We want the thickness of a film with (11-20) faces at which AlGaAsN (P3m1) has a surface energy of 0.118 J/m², with a tolerance of 0.020 J/m². Each run is an r2SCAN calculation in the unnamed plane-wave code. Only the following settings can be used in a run: 5.4, 7.2, 9 and 10.8 Å.

At 5.4 Å, the first run gives 0.449 J/m².

The result of the first run, made at the edge of the range of settings, was above the target. This leaves settings on one side only. Of these, 7.2 Å is run next, with the result 0.130 J/m². The result meets the target of 0.118 J/m² within the tolerance. The search stops here.